Finding a density match among crystals of two elements

Target: density of 7.0 g/cm³, tolerance 0.3 g/cm³, among 10 crystals of two elements. Density is computed per candidate, using r2SCAN in VASP 6.6.1. Known mean atomic mass for each candidate:

```
candidate  structure  mean atomic mass (u)
CoRh            R-3m                    81
LaMg2           Cmcm                    63
HfH2        fluorite                    60
NiCu            R-3m                    61
Cu4Mo           I4/m                    70
BP         NiAs type                    21
SnO2              P1                    50
Ag2O3          Pn-3m                    53
Hf3P4           C2/m                    94
MnO2           Fd-3m                    29
```

The choice follows a trend seen before in crystals of two elements. A higher mean atomic mass there mostly means a higher density.

The first crystal calculated is HfH2, with a density of 11.6 g/cm³. Result too high. Next candidate MnO2, mean atomic mass 29 u, lower than before. Result 4.4 g/cm³. Result too low. Next candidate SnO2, mean atomic mass 50 u, higher than before. Result 3.0 g/cm³. The result for SnO2 moved away from the target, against the rule of thumb. Mean atomic mass is not all that counts. Result too low. Next candidate Ag2O3, mean atomic mass 53 u, higher than before. Result 6.9 g/cm³. This crystal meets the target within tolerance. The search stops here.